You wanted to know what share of O replaced by P brings the gap between filled and empty levels of ZrHfTi2O8 (Cmm2) to 0.666 eV, give or take 0.070 eV. I ran PBE calculations in CP2K 2026.2 to find out. I should mention that the crystal structures were relaxed beforehand with PBEsol, not with the method used here. The set-up only allows runs at 0, 3.12, 6.25 and 12.5 %, so I can't check any intermediate values.

Starting at 6.25 %, I obtained 0.494 eV. That is below the target. To see which way the value moves, a second run was needed, and at 12.5 % it gave 0.000 eV. A straight line through the last two runs reaches the target at about 4.1 %. The nearest available setting is 3.12 %, which gave 0.658 eV. That falls within the tolerance, so no further runs were needed.